I looked for the thickness of a film with (001) faces that brings the minimum direct gap of SiO2 (P4_12_12) to 4.961 eV, within 0.020 eV, using HSE06 in VASP and trying one setting after another. For the structures, I took the ones previously relaxed with PBE. Runs are possible only at 5.3, 7.1, 8.9 and 10.7 Å, so that is the set of settings to choose from.

I started at 8.9 Å and got 5.258 eV.

It was too high, and without a second point I had no idea which way to go, so I ran 5.3 Å as well, giving 4.972 eV. Since this lies within the tolerance, the search was complete after two runs.